We want the biaxial strain in the (001) plane at which GeSn3Se4 (Pm) has an effective hole mass of 0.262 mₑ, to within 0.008 mₑ. To find it we run rev-vdW-DF2 in VASP 6.6.1 at several settings. The setup allows runs at -1, -0.5, 0, +0.5 and +1 % and at nothing in between.

The first run, at 0 %, gives 0.242 mₑ. We are below the target and do not yet know which way to move. So the next run is at +0.5 %, which gives 0.264 mₑ.

This is close enough to the target of 0.262 mₑ, and the search stops after two runs. For exactly 0.262 mₑ, interpolation between the runs gives about +0.455 %.